Task: find the strain along [010] under uniaxial stress at which the uniaxial stress of WMoTe2S2 (Pm) reaches −0.876 GPa, within 0.200 GPa. We answer this with PBE+D3(BJ) calculations in GPAW 26.7.0. Only the settings -1.6, -0.8, +0.8 and +1.6 % can be used for the runs.

The first run is at +0.8 %. It gives 0.979 GPa. The value so far is too high. Since more stretching needs more tensile stress, we move to −0.8 %. It gives −0.979 GPa. This is close enough to −0.876 GPa. We stop after two runs.